Task: find the share of V replaced by Nb that brings the formation energy of TaVN2 (P-6) to -1.1744 eV/atom. The result may deviate by 0.0050 eV/atom. We compute with PBE in GPAW. The available settings are 0, 33.3, 66.7 and 100 %. No others can be used.

First run: at 66.7 %, the value is -1.1364 eV/atom. The value lies above the target. The direction is not yet known. So we try 0 %, which gives -1.0676 eV/atom.

The value moved away from the target. So we switch sides and run at 100 %. The result is -1.1728 eV/atom. This is within the tolerance. The search ends.